We want to find the pressure at which HfZn2SnO6 (R3) has a density of 7.6 g/cm³, within 0.1 g/cm³. The runs are done with PBEsol, using GPAW 26.7.0. The calculations are limited to a fixed set of settings, namely 0, 4, 8 and 16 GPa, and no values in between are available.

The first run, at 8 GPa, gives 8.0 g/cm³. The value so far is too high. Since pressure raises the density, the next setting should lie on the side this indicates, and so we take 4 GPa, which gives 7.8 g/cm³. From a linear estimate based on the last two runs, the target should lie near 0.0 GPa. The run at 0 GPa, as close as the settings allow, gives 7.6 g/cm³. That lies within the tolerance of the target, so the search ends here.

Set out in sequence, the runs just described are as follows.

```
pressure (GPa),density (g/cm³)
8,8.0
4,7.8
0,7.6
```